Calculations with LDA in GPAW 26.7.0 are used to find the biaxial strain in the (110) plane at which the mean nearest-neighbour distance of BaSrTi2O6 (Fm-3m) comes to 2.087 Å, within 0.003 Å. The available runs cover -2.4, -1.2, 0, +1.2 and +2.4 % and nothing in between.

Starting from 0 %, the calculation gives 2.115 Å. The value so far is too high. Since stretching a crystal usually moves its atoms apart, the next setting to try is -1.2 %, which gives 2.097 Å.

A linear estimate from the last two results points to about -1.9 %. We run the nearest available setting, -2.4 %, and get 2.080 Å. Between -2.4 % and -1.2 %, neighbours among the available settings, the results bracket the target of 2.087 Å without either landing inside the tolerance. -2.4 % comes closest, at 2.080 Å. Linear interpolation places the target at about -1.9 %.

Here are all the runs from this search, in the order they were carried out.

```json
[
  {"strain (%)": 0, "mean nearest-neighbour distance (Å)": 2.115},
  {"strain (%)": -1.2, "mean nearest-neighbour distance (Å)": 2.097},
  {"strain (%)": -2.4, "mean nearest-neighbour distance (Å)": 2.080}
]
```